Which of 14 crystals that contain hafnium has a formation energy of -3.12 eV/atom, within 0.10 eV/atom? The formation energy is calculated with MACE-MPA-0 in MACE 0.3.16, one candidate at a time.

The mean nearest-neighbour distance of each candidate is known from earlier calculations and is listed below.

| candidate | structure | mean nearest-neighbour distance (Å) |
|---|---|---|
| Ba3Hf2PbO9 | P4/mmm | 2.282 |
| HfMn2 | P6_3/mmc | 2.584 |
| Th3HfPd12 | P-3m1 | 2.885 |
| Hf2TiSnO8 | P2 | 2.018 |
| HfTi2N3 | C2/m | 2.124 |
| Hf2TiCo3SiGe2 | Pm | 2.487 |
| La2MgHfO6 | R3 | 2.141 |
| Zr2Hf4NbN7 | C2/m | 2.230 |
| HfAlNi6 | P4/mmm | 2.527 |
| HfSnO4 | I4_1/amd | 1.985 |
| HfSiO4 | C2 | 1.760 |
| HfNbCN | P3m1 | 2.248 |
| Zr2HfTiN4 | P4mm | 2.195 |
| HfO2 | P4_2/nmc | 2.062 |

Among crystals that contain hafnium, a larger mean nearest-neighbour distance has mostly gone with a higher formation energy in earlier results, and the search uses this as a guide.

The search starts with HfAlNi6, which gives -0.49 eV/atom.

To lower the result, a crystal with a smaller mean nearest-neighbour distance is taken: HfSnO4 (1.985 Å). Its result is -2.50 eV/atom.

A straight line through the two latest results gives about 1.818 Å for the mean nearest-neighbour distance. The nearest candidate left, HfSiO4 at 1.760 Å, gives -3.15 eV/atom.

This is the crystal that was looked for, and the search stops here.